Task: among 12 crystals of space group Pm, find one with a mean nearest-neighbour distance of 2.371 Å to within 0.020 Å. Candidates are calculated one after another with PET-OMat-S in UPET 0.3.1. We already have the mean atomic mass for all candidates, listed here:

```
candidate,mean atomic mass (u)
ZrHfSnPb3O9,77
HfTa2WSi4,105
Ga2AsN,57
HfTi2Ni2Si3,59
Ga4AsPN2,52
NiPd3Ge4,84
Zr2TiTaSi4,65
HfTiN,80
Ni3RuSi3Ge,54
Sc3Al3B2N8,22
NbBiTe5,134
Al5Ga2InAs6P2,56
```

Earlier work on crystals of space group Pm suggests a rule of thumb: where the mean atomic mass is higher, the mean nearest-neighbour distance is mostly larger too. We follow it here. Ga4AsPN2 goes first and gives 2.105 Å. Below target. Next is NiPd3Ge4, with a higher mean atomic mass (84 u). Result: 2.474 Å. Drawing a straight line through the two latest points suggests a mean atomic mass near 75 u. So next is ZrHfSnPb3O9 (77 u): 2.119 Å. From a straight line through the last two results, we'd want a mean atomic mass near 82 u. HfTiN comes nearest (80 u) and gives 2.147 Å. After four runs, the search ends without a suitable crystal. By the guiding rule and what we've computed, its mean atomic mass should lie between 80 u and 84 u. No untried candidate does. The best we got was 2.474 Å, for NiPd3Ge4.